A target maximum atomic spin moment among crystals of the Cu3Au type

The question is which of 10 crystals of the Cu3Au type has a maximum atomic spin moment of 3.33 μB to within 0.10 μB. The maximum atomic spin moment is obtained candidate by candidate from WC calculations in FLEUR. The calculations use crystal structures that had already been relaxed with another method, PBE.

We begin from the densities of states near the Fermi level obtained in earlier calculations, shown for each candidate in the table that follows.

| candidate | DOS within 0.2 eV of the Fermi level (states/eV per atom) |
|---|---|
| FeNi3 | 0.76 |
| Fe3Pt | 1.15 |
| MnPt3 | 0.83 |
| FePd3 | 0.85 |
| VPt3 | 1.14 |
| Ce3Sn | 3.19 |
| Mn3Pt | 1.21 |
| Fe3Ni | 1.32 |
| Fe3Pd | 1.16 |
| FePt3 | 1.10 |

To decide which candidate to try, we rely on earlier results for crystals of the Cu3Au type, in which those with a higher density of states near the Fermi level mostly have a smaller maximum atomic spin moment.

Mn3Pt is calculated first, and its maximum atomic spin moment is 0.65 μB.

That is too low, so the next candidate should have a lower density of states near the Fermi level: MnPt3, with 0.83 states/eV per atom, which gives 3.80 μB.

Drawing a straight line through the last two results, we expect the target near a density of states near the Fermi level of 0.89 states/eV per atom. The closest remaining candidate is FePd3 (0.85 states/eV per atom), which yields 3.29 μB.

The search is thus finished after three runs, since this crystal is the one we set out to find.